The search concerned Cd4Te2SeS (Pm): at which biaxial strain in the (001) plane would its mean nearest-neighbour distance be 2.6255 Å, within 0.0020 Å? It was carried out with PBEsol in the unnamed code. No settings other than -3, -1.5, 0, +1.5 and +3 % could be used for the runs.

The first run, at −3 %, gave 2.6042 Å. The value obtained so far was too low. Since stretching a crystal usually moves its atoms apart, the next run used 0 %, which gave 2.6242 Å. It fell within the tolerance, so the search stopped at this point.